The question was at which share of Ca replaced by Cd the refractive index at 589 nm with excitons of CaF2 (fluorite) comes to 1.604, within 0.009. I answered it by calculations with HSE06+BSE in VASP. For the structures themselves, I relied on an earlier relaxation with r2SCAN. Only the settings 0, 25, 50, 75 and 100 % can be run, and no values in between.

I began at 75 %, which gave 1.657.

The result is too high, but a single run cannot indicate the direction. A second run at 50 % gave 1.610. As this is within the tolerance, no further runs were needed. The search took two runs in total.